### Pressure and the density of TiS2 (rutile)

We search for the pressure that brings the density of TiS2 (rutile) to 3.224 g/cm³ within 0.009 g/cm³, using r2SCAN in the unnamed code. We can run calculations only at 0, 2, 4 and 6 GPa.

Starting at 0 GPa, the result is 3.158 g/cm³. The current result is too low, and pressure raises the density. The search therefore tries 2 GPa next and obtains 3.226 g/cm³.

That result meets the tolerance, and the search ends after two runs. Exactly 3.224 g/cm³ falls at approximately 1.94 GPa when we interpolate between runs.